**Which of the crystals that contain oxygen has the wanted band gap**

The task is to find which of 10 crystals that contain oxygen has a band gap of 1.7 eV, within 0.2 eV. We calculate the band gap for one candidate at a time with mBJ in VASP. The geometries come from an earlier relaxation with LDA.

Before starting, here is the mean atomic mass of every candidate, taken as known.

| candidate | structure | mean atomic mass (u) |
|---|---|---|
| TaAlSn2O6 | P4/mmm | 54.13 |
| HfSnPb2O6 | P4/mmm | 80.76 |
| MgZn2CdO4 | P3m1 | 41.43 |
| SrCaSn2O6 | I-42m | 46.11 |
| Mg4CdCuO6 | P2/m | 30.76 |
| ZrSnPb2O6 | P4/mmm | 72.03 |
| Al2O3 | R-3 | 20.39 |
| Li2HfO3 | C2/m | 40.06 |
| TiSnPb2O6 | P4/mmm | 67.70 |
| Na2SeO4 | Fddd | 26.99 |

We can use a trend from earlier results here. For crystals that contain oxygen, those with a higher mean atomic mass mostly have a smaller band gap.

We start with MgZn2CdO4, which gives 2.3 eV. Too high. We pick TaAlSn2O6, whose mean atomic mass is higher at 54.13 u, and obtain 1.7 eV. This is the one we were looking for, found after two runs.